Finding a crystal with a wanted Sommerfeld coefficient among crystals that contain niobium

Using PBEsol+DMFT in w2dynamics, I calculated the Sommerfeld coefficient for one candidate at a time, to find which of 16 crystals that contain niobium reaches 10.174 mJ/(K²·mol of atoms) within 0.200 mJ/(K²·mol of atoms). The calculations used crystal structures that had previously been relaxed with r2SCAN. The calculations assume a paramagnet at 600 K.

From earlier calculations, the maximum instantaneous d-shell moment of every candidate is already known. The values are as follows.

| candidate | structure | max. instantaneous moment of a d shell (μB) |
|---|---|---|
| SrLaNb2O6 | I-42m | 1.56 |
| TaNb | R-3m | 1.72 |
| Ca2NbO4 | I4/mmm | 1.49 |
| Nb3Al | Pm-3n | 1.74 |
| Ta4Nb | I4/m | 1.73 |
| Nb2Ru | I4/mmm | 1.73 |
| Nb2GaC | R-3m | 1.69 |
| Ta3NbO5 | Cm | 1.56 |
| NbCo2Pt | Heusler | 1.75 |
| Zr2NbN3 | P-3m1 | 1.60 |
| TaNb2MoC2 | P3m1 | 1.74 |
| TaNb2Ge6 | C222 | 1.73 |
| TiTaNbRu3 | P4mm | 1.74 |
| NbB2 | I4_1/amd | 1.68 |
| Nb2W2CN3 | P3m1 | 1.65 |
| Ta5NbC3 | P31m | 1.68 |

For crystals that contain niobium, earlier results indicate that the Sommerfeld coefficient is mostly larger where the maximum instantaneous d-shell moment is larger. The choice of candidates followed this.

The search began with Ca2NbO4, which gave 1.549 mJ/(K²·mol of atoms). As the value was too low, I moved to NbCo2Pt, whose maximum instantaneous d-shell moment of 1.75 μB is larger. It gave 10.206 mJ/(K²·mol of atoms). This is the crystal sought. The search took two runs in total.